We looked for the share of Br replaced by Cl that brings the band gap of CsSnBr3 (Pnma) to 3.03 eV, with a tolerance of 0.03 eV, using PBEsol in the unnamed plane-wave code. Our choice was restricted to the settings we could actually run, which were 0, 16.7, 58.3, 91.7 and 100 %.

The run at 0 % comes out at 2.25 eV.

The value from the first run, at the extreme setting, was too low. With only one direction left to go, we moved on to 58.3 %. This run gave 2.73 eV.

From a straight line through the last two runs we expect the target at about 94.7 %. The nearest setting is 91.7 %, giving 2.94 eV.

The direction was right but the step too short. At 100 %, further along, the result is 3.02 eV.

We stopped here, since this result is within the tolerance. In total the search took four runs.